Share of Se replaced by Te and the band gap of InSbSe3 (single layer)

The share of Se replaced by Te is varied until the calculated band gap of InSbSe3 (single layer) comes within 0.008 eV of 1.009 eV. All runs use HSE06 in VASP. The structures used here had been relaxed previously with a separate method, PBEsol. Results may be obtained at 0, 33.3, 66.7, 83.3 and 100 %, but not at intermediate or other settings.

The initial run is made at 66.7 % and gives 0.991 eV. With the value too low and the trend unknown, the next run is placed at 33.3 %, giving 1.011 eV. This result lies within the tolerance, and the search ended.